# TaWMoP3 (Amm2): choosing the share of P replaced by As to reach a target lattice parameter a

Using LDA in VASP, we look for the share of P replaced by As at which the lattice parameter a of TaWMoP3 (Amm2) equals 3.2897 Å to within 0.0050 Å. The choice is limited to 0, 33.3, 66.7, 83.3 and 100 %. Runs at other settings are not possible.

We start at 100 % and obtain 3.3250 Å.

Because the first run already sat at the end of the range and came out too high, every remaining setting lies on one side of it. We therefore continued with 66.7 % and obtained 3.2890 Å. This is within the tolerance, so the search ends here.